A survey of crystals with the zinc-blende structure for a prescribed band gap

The search covers 10 crystals with the zinc-blende structure, of which one with a band gap of 4.541 eV, to within 0.100 eV, is required. Each candidate is calculated individually with HISS in the unnamed plane-wave code. The crystal structures had been relaxed beforehand with r2SCAN.

Known values of the mean atomic mass for all candidates are collected in the table below.

```
candidate  mean atomic mass (u)
InAs                       94.9
BeS                        20.5
GaP                        50.3
CuS                        47.8
CdS                        72.2
InP                        72.9
ZnS                        48.7
AlP                        29.0
ZnSe                       72.2
BeSe                       44.0
```

The choice is guided by a trend in earlier results for crystals with the zinc-blende structure: those with a higher mean atomic mass mostly show a smaller band gap. The first candidate is GaP, for which the band gap comes out as 2.547 eV. This result is too low, so a crystal with a lower mean atomic mass is taken next: BeS, with a mean atomic mass of 20.5 u. It gives 4.576 eV. Accordingly, this is the crystal that was looked for, and no further candidates need be examined.